Matching of a target energy above the bulk within a set of sheets that contain magnesium

An energy above the bulk of 0.25 J/m², within 0.01 J/m², is sought among 8 sheets that contain magnesium. For this purpose, the candidates are calculated individually with VASP at the r2SCAN+D3(BJ) level.

For each candidate, the mean nearest-neighbour distance has been obtained in earlier calculations. These values are collected in the table below.

| candidate | form | mean nearest-neighbour distance (Å) |
|---|---|---|
| MgZnI4 | 2 layers | 2.87 |
| Mg3ICl5 | single layer | 2.54 |
| Mg2Al2Se5 | 2 layers | 2.45 |
| MgCl2 | 4 layers | 2.49 |
| MgI2 | single layer | 2.92 |
| MgCd2Cl6 | 3 layers | 2.54 |
| Mg4I5Br3 | 2 layers | 2.78 |
| CaMg2Cl6 | single layer | 2.52 |

The choice of the next candidate was guided by earlier results for sheets that contain magnesium, according to which the energy above the bulk mostly falls as the mean nearest-neighbour distance rises. The first candidate is Mg4I5Br3, for which an energy above the bulk of 0.19 J/m² is obtained. With the result below the target, Mg2Al2Se5 is selected next for its smaller mean nearest-neighbour distance of 2.45 Å. This yields 0.25 J/m². This crystal is thus the one sought, and no further candidates were calculated. In total, two runs were made.